We want to know at which biaxial strain in the (0001) plane the mean nearest-neighbour distance of Bi2Te2Se (R-3m) comes to 3.0168 Å, give or take 0.0020 Å. The calculations were done with LDA in SIESTA 5.4.2. I should say that runs are possible at -4.5, -3, -1.5 and 0 % and at nothing in between.

I started at 0 %, which gave 3.0537 Å. The value so far is too high. Since stretching a crystal usually moves its atoms apart, the next setting belongs on the side that corrects this, so I tried -1.5 %, which gives 3.0414 Å. The linear estimate from the two latest runs is about -4.5 %. At -4.5 %, the nearest setting available, the result was 3.0179 Å. That meets the target within the tolerance, so there was no need to go further. In all, the search used three runs.